Calculations with PBEsol in VASP are used to determine the biaxial strain in the (001) plane at which the strain normal to the plane of Ta3WMo4N4 (P4mm) equals 1.306 %, within 0.100 %. Runs can be performed at -1.5, -0.75, +0.75 and +1.5 %, and at no other setting.

Starting at +1.5 %, the calculation returns −1.084 %. It is known that a crystal that is stretched in a plane usually gets thinner across it. As the value was too low, the search moved to −0.75 %, and the result was 0.630 %.

The linear estimate from the last two runs is about −1.64 %. The run is made at −1.5 %, the nearest available setting, and gives 1.359 %. This lies within the tolerance of the target value, and the search ends here.